This search looks for a crystal with an elastic constant C12 of 85.4 GPa, within 5.0 GPa, among 9 crystals of space group I-4m2 that contain nitrogen. Each candidate is calculated separately with PET-MAD-S 1.6 as implemented in UPET 0.3.1. Earlier calculations give the following values of formation energy for the candidates.

| candidate | formation energy (eV/atom) |
|---|---|
| TiBN2Cl | -1.0348 |
| AlGa2As2N | -0.2940 |
| Zr2Hf2CN2 | -1.4891 |
| HfBN2Cl | -1.3849 |
| YSc2InN4 | -1.5553 |
| GaIn2As2N | -0.1824 |
| Au4IN | 0.5552 |
| ZrBN2Cl | -1.3841 |
| Ga5AsN4 | -0.4507 |

For crystals of space group I-4m2 that contain nitrogen, earlier results indicate that the elastic constant C12 is mostly lower where the formation energy is higher. This trend is used to select the next candidate. AlGa2As2N is calculated first. Its elastic constant C12 is 39.1 GPa. Since the value falls short of the target, the search moves to a lower formation energy and takes TiBN2Cl (-1.0348 eV/atom). Its result is 158.1 GPa. From the last two results, a linear estimate locates the target at a formation energy of about -0.5822 eV/atom. Ga5AsN4, at -0.4507 eV/atom, is the closest candidate left and gives 83.4 GPa. This meets the target within the tolerance, and the crystal sought is thus identified.